**Search over biaxial strain in the (0001) plane for a target maximum atomic spin moment of CrMoC2 (R-3m)**

The question is which biaxial strain in the (0001) plane brings the maximum atomic spin moment of CrMoC2 (R-3m) to 2.400 μB within 0.008 μB. It is answered by runs with rSCAN in VASP 6.6.1. Results can be obtained at -2, -1, 0, +1 and +2 % only.

The search starts at 0 %. The result is 2.362 μB. This is too low. One run does not show which way to go, so a second run follows at +1 %. It gives 2.402 μB. This matches the target of 2.400 μB within the tolerance. The search stops here. Interpolation between the runs puts exactly 2.400 μB at about +0.95 %.